The task is to find the thickness of a hydrogen-capped film with (10-10) faces at which GeC (wurtzite) has an electron affinity of 1.91 eV, to within 0.01 eV, using calculations with PBEsol in Quantum ESPRESSO 7.5. Keep in mind that runs are available only at 5.6, 8.4, 11.2 and 14 Å, so the answer has to be one of these values.

We begin with a run at 8.4 Å, which gives 1.81 eV. The value lies below the target. Since one run does not show the direction, we try 5.6 Å next, which gives 1.67 eV.

The last step went the wrong way, so we try 11.2 Å, on the other side, which gives 1.87 eV. The result improved but did not reach the target, so we continue to 14 Å, where the calculation gives 1.91 eV. The value 1.91 eV at 14 Å meets the target, so we stop here, having made four runs.